Using CP2K with LDA, we search for the pressure that brings the density of TiCu (P4/nmm) to 7.018 g/cm³ within 0.020 g/cm³. Calculations are available only at 0, 3, 6 and 12 GPa.

The run at 0 GPa returns 6.880 g/cm³. Because pressure raises the density, a value that is too low points to 6 GPa. It gives 7.125 g/cm³.

The linear estimate is about 3.4 GPa. Its nearest available setting, 3 GPa, returns 7.006 g/cm³. This satisfies the tolerance, and the search is complete after three runs.